# Finding a crystal with a wanted entropy at 298 K among crystals of space group P4/mmm

An entropy at 298 K of 24.06 J/(K·mol of atoms), within 1.00 J/(K·mol of atoms), is wanted from one of 11 crystals of space group P4/mmm. Calculations with PBEsol in Quantum ESPRESSO 7.5 test the candidates one after another.

Each candidate's mean nearest-neighbour distance, taken from earlier calculations:

```
candidate,mean nearest-neighbour distance (Å)
K2IBr,3.388
YPbS2,2.842
ZrNbC2,2.269
Ti2BeRu,2.597
ZrTaC2,2.267
CuAu,2.675
TaMo3,2.728
NbAlRu2,2.643
Na2IBr,3.094
Rb2IBr,3.544
TaNbW2,2.775
```

Among crystals of space group P4/mmm, those with a larger mean nearest-neighbour distance mostly have a higher entropy at 298 K, according to earlier results. The search follows this. We start with NbAlRu2, which gives 26.94 J/(K·mol of atoms). The result exceeds the target, so a smaller mean nearest-neighbour distance is needed. Ti2BeRu has 2.597 Å and gives 23.46 J/(K·mol of atoms). That matches the target of 24.06 J/(K·mol of atoms). The search ends here.